**GaAs (zinc blende): the share of As replaced by P that gives a chosen lattice parameter a**

At which share of As replaced by P does the lattice parameter a of GaAs (zinc blende) come to 5.65 Å? The tolerance is 0.01 Å. Runs are done with PBE+D3(BJ) in GPAW. The choice is limited to 0, 25, 50, 75 and 100 %. Runs at other settings are not possible.

The first run is at 50 %. It gives 5.59 Å.

The value lies below the target. A second run at 25 % should show the direction. It gives 5.65 Å.

The target was 5.65 Å. This result is within the tolerance. No further runs are needed.